Exercise: at which pressure does the shear modulus of ZnPt (P4/mmm) reach 79.21 GPa, within 0.60 GPa? We answer this with PET-OMAD-S calculations in UPET. Consider only 0, 2.5, 5 and 7.5 GPa, since runs at any other setting are not possible here.

The first run, at 0 GPa, gives 67.16 GPa. At the outermost setting the value is too low. The remaining candidates all lie on one side, and the next is 5 GPa. This run gives 74.83 GPa. A linear estimate based on the last two runs gives about 7.9 GPa. At 7.5 GPa, the nearest available setting, the result is 78.80 GPa. This lies within the tolerance, and the search ends.

The complete sequence of runs is summarized below.

| pressure (GPa) | shear modulus (GPa) |
|---|---|
| 0 | 67.16 |
| 5 | 74.83 |
| 7.5 | 78.80 |